Task: find the share of Cl replaced by F that gives LiCl (rock salt) a lattice parameter a of 4.85 Å, within 0.05 Å. The answer comes from PET-OMAD-S calculations done in UPET. The search is limited to the settings 0, 25, 50, 75 and 100 %, since runs are possible there and nowhere else.

A first run at 0 % gives 5.06 Å.

An end setting was tried first, and the value it gave lies above the target. The remaining candidates are therefore all on one side. 50 % is next and yields 4.67 Å.

A straight line through the last two runs reaches the target at about 27 %. The nearest available setting is 25 %, which gives 4.88 Å.

That lies within the tolerance around the target of 4.85 Å. The search stops here.

Below is a summary of all the runs, kept in the order in which they were done.

```
share replaced (%)  a (Å)
0                    5.06
50                   4.67
25                   4.88
```